Finding the biaxial strain in the (001) plane that gives SnO2 (rutile) a target band gap

We want to find the biaxial strain in the (001) plane at which SnO2 (rutile) has a band gap of 0.87 eV, to within 0.01 eV, using LDA (VWN) in FLEUR. Before these calculations, all structures were relaxed with PBEsol. The calculations can only be carried out at -0.75, 0, +0.75 and +1.5 %, so the answer has to come from among these settings.

A first run at 0 % comes out at 0.81 eV. This is too low, and a single run does not tell us which way to go, so a second run is made at -0.75 %. It gives 0.87 eV. The result is within the tolerance, which completes the search after two runs.